Here I looked for the thickness of a film with (100) faces that gives Cd3SeS2 (Imm2) a band gap of 2.075 eV, allowing a deviation of 0.030 eV. All runs used r2SCAN in the unnamed code. One thing to be aware of is that the setting cannot be varied freely. Runs are possible at 4.2, 6.3, 8.4 and 10.4 Å and at no other values.

Starting at 10.4 Å, the value is 1.873 eV. Starting at an extreme setting has a useful consequence here: the value was too low, so every remaining candidate lies on the same side. The next run used 8.4 Å and returned 1.990 eV. Still not there, although the change went the right way. The next setting is 6.3 Å, further on, and it gives 2.059 eV. This result is within the tolerance, which ends the search.